Target: a lattice parameter c of 7.0767 Å ± 0.0200 Å for Mg3Sb2 (P-3m1). Runs with PET-MAD-S 1.6 in UPET vary the share of Sb replaced by As until the target is met. Runs are possible only at 0, 25, 50, 75 and 100 %.

The first run, at 75 %, gives 6.9010 Å. That is too low. One run does not show which way to go, so a second run follows at 50 %. It gives 7.0103 Å. A straight line through the last two results puts the target at roughly 35 %. At 25 %, the nearest setting available, the value is 7.1210 Å. 25 % and 50 % sit next to each other in the list of settings. Their results enclose 7.0767 Å, but each misses it by more than the tolerance. The search stops here with 25 % as the closest, at 7.1210 Å. A straight line between the two points crosses the target near 35 %.